The search covers 11 films that contain aluminium and looks for an ionisation energy of 5.06 eV within 0.05 eV. Each candidate is calculated in turn with PBE in VASP. From earlier calculations, the candidates have the following values of band gap:

| candidate | crystal structure | film | band gap (eV) |
|---|---|---|---|
| AlGa2AsP2(11-20) | P3m1 | 4.0 Å | 1.920 |
| AlInAsP(11-20) | R3m | 8.2 Å | 1.367 |
| Al2GaInP4(010) | Cm | 4.0 Å | 2.087 |
| ScAl2GaN4(110) | P4mm | 4.3 Å | 1.046 |
| NaAlO2(010) | Pna2_1 | 7.1 Å | 2.999 |
| AlGaSbAs(11-20) | R3m | 10.6 Å | 0.551 |
| Al4GaSb2As3(11-20) | R3m | 8.4 Å | 0.896 |
| Al2GaInN4(100) | I-4 | 4.6 Å | 0.543 |
| TaAlN2O(010) | Cc | 12.2 Å | 1.318 |
| LiAlS2(11-20) | R3m | 5.7 Å | 2.059 |
| GaAlSb2(11-20) | R3m | 4.4 Å | 1.154 |

For films that contain aluminium, the ionisation energy is mostly higher where the band gap is larger, according to earlier results. The next candidate is chosen on this basis.

Starting with LiAlS2(11-20), the result is 6.11 eV. To lower the result, AlGaSbAs(11-20) is tried, with a smaller band gap of 0.551 eV. It gives 4.83 eV. The last two results give a linear estimate of about 0.822 eV for the band gap, so Al4GaSb2As3(11-20), at 0.896 eV, is next. It gives 5.01 eV. This crystal is the one sought, and the search ends.